Calculations with PBEsol in VASP 6.6.1 are used to identify which of 15 crystals that contain cadmium reaches a minimum direct gap of 2.648 eV, within 0.090 eV, by taking the candidates one at a time. Earlier calculations give the mean nearest-neighbour distance of each candidate, and these values are listed in the table below.

| candidate | mean nearest-neighbour distance (Å) |
|---|---|
| Mg2ZnCd3O6 (P2/m) | 2.1076 |
| Mg3CdSi2Ge2N8 (P1) | 1.8642 |
| Zn3CdSeS3 (R3m) | 2.3713 |
| MgZn4CdSe6 (C2) | 2.4669 |
| CdP2O6 (C2/m) | 1.7103 |
| MgCd2P2 (P-3m1) | 2.6404 |
| CsCdAs3O6 (R3) | 1.9066 |
| Be2Cd2TeSe3 (P3m1) | 2.3843 |
| MgCdSe2 (R-3m) | 2.7593 |
| Mg2CdSnO4 (Imm2) | 2.0421 |
| BaCdPF (P4/nmm) | 2.6517 |
| Mg5CdO6 (C2/m) | 2.1106 |
| Zn2CdTe3 (C222) | 2.6896 |
| CaMg2CdTe4 (Cm) | 2.8210 |
| Cd8Se7S (Pm) | 2.6087 |

The choice of candidates is guided by what earlier results show for crystals that contain cadmium, namely that those with a larger mean nearest-neighbour distance mostly have a smaller minimum direct gap.

The first candidate is Mg3CdSi2Ge2N8, and its minimum direct gap comes out as 2.808 eV. That result is too high, so a crystal with a larger mean nearest-neighbour distance comes next: CsCdAs3O6, whose mean nearest-neighbour distance is 1.9066 Å. It gives 2.638 eV. This crystal is therefore the one the search was looking for.